**Pressure needed for a given mean nearest-neighbour distance in BaZrN2 (P4/nmm)**

BaZrN2 (P4/nmm): the pressure that gives a mean nearest-neighbour distance of 2.1857 Å within 0.0050 Å is sought. Each run uses PET-OMat-S in UPET 0.3.1. We can compute at 0, 4, 8, 12 and 16 GPa, and at no setting in between.

At 8 GPa the result is 2.2039 Å. Current result: too high. Because pressure usually brings the atoms closer together, 16 GPa is the setting to try next. The run gives 2.1658 Å. A straight line through the last two runs reaches the target near 11.8 GPa. Nearest available setting 12 GPa gives 2.1833 Å. The target is met within tolerance after three runs. No further runs.